We want the band gap of SiO2 (P4_12_12) at 3.97 eV, within 0.01 eV, and need the thickness of a film with (001) faces that gets us there. Method: PBE, program: GPAW. The available settings are limited to 7.1, 8.9, 10.7 and 12.4 Å, and the answer must be sought among these.

First run at 10.7 Å: 4.06 eV.

Too high so far. To see which direction helps, a second run at 12.4 Å: 4.07 eV.

The last step went the wrong way, so next is 8.9 Å, on the other side. It gives 3.98 eV.

This falls within the tolerance of the target, and the search ends after three runs.